The strain along [010] under uniaxial stress is varied until the band gap of BaTi2PbO6 (Amm2) comes to 3.38 eV, within 0.01 eV. The runs use HSE03 in VASP. The crystal structures were relaxed beforehand with r2SCAN. The search is limited to the settings 0, +0.8, +1.6 and +2.4 %, since runs are possible there and nowhere else.

The search starts at 0 %. The result is 3.33 eV. The result of the first run, taken at an end of the available settings, is too low. This leaves the settings on one side only. With +1.6 %, the calculation gives 3.45 eV. Drawing a straight line through the last two results puts the target near +0.67 %. The next run is at +0.8 %, the nearest setting available, and gives 3.39 eV. That lies within the tolerance around the target of 3.38 eV. The search stops here.